**Going through crystals that contain tellurium to hit a chosen density**

Which of these 13 crystals that contain tellurium has a density of 6.5 g/cm³, within 0.2 g/cm³? We find out by calculating density for one candidate after another with PBE in VASP. We start from the mean atomic mass of each candidate, which is already known:

| candidate | structure | mean atomic mass (u) |
|---|---|---|
| Mg3Te2 | P4/mmm | 65.62 |
| Mo5Te | P6/mmm | 101.23 |
| BiTe | P-3m1 | 168.29 |
| Hf4Te | Im-3m | 168.31 |
| Te3O2 | P6/mmm | 82.96 |
| InSbTe3 | P3m1 | 123.88 |
| CdTe6 | R-3m | 125.43 |
| GaBiTe2Se | P-6m2 | 122.57 |
| Te3O2 | R-3m | 82.96 |
| TaTe | rock salt | 154.27 |
| Hf2SnTe2 | P4/mbm | 146.18 |
| Mg2Zn3Te5 | R3m | 88.28 |
| Zr2NbTe4 | I-42m | 112.25 |

Earlier results for crystals that contain tellurium show that those with a higher mean atomic mass mostly have a higher density. We can use that to guide the choice.

We begin with Te3O2 (R-3m) and get a density of 5.9 g/cm³.

This is too low. A crystal with a higher mean atomic mass is next. This is Mg2Zn3Te5, with a mean atomic mass of 88.28 u. It gives 4.7 g/cm³.

So Mg2Zn3Te5 took us further from the target, even though mean atomic mass said otherwise. Mean atomic mass is only a rough guide, and the search continues. Since the result is below the target, we pick Zr2NbTe4 with its higher mean atomic mass of 112.25 u. That gives 5.1 g/cm³.

Since the result is below the target, we pick InSbTe3 with its higher mean atomic mass of 123.88 u. That gives 6.1 g/cm³.

A straight line through the last two results puts the target at a mean atomic mass of about 128.53 u. The closest remaining candidate is CdTe6, at 125.43 u, and it gives 6.6 g/cm³.

This one meets the target of 6.5 g/cm³ within the tolerance, which makes it the crystal we were after.